Ti (P6/mmm): solving for the thickness of a film with (10-10) faces at a wanted surface energy

Target: surface energy of Ti (P6/mmm) equal to 2.387 J/m² within 0.003 J/m², varying thickness of a film with (10-10) faces. Method PBE, code VASP 6.6.1. There are no runs outside 6.6, 10.6, 14.5 and 18.5 Å, so intermediate settings cannot be checked.

I began at 18.5 Å and got 2.380 J/m². Too low at the extreme setting means the remaining settings are all on one side. The next run uses 14.5 Å and returns 2.387 J/m². That is close enough to 2.387 J/m² to be within the tolerance, so no further runs are needed.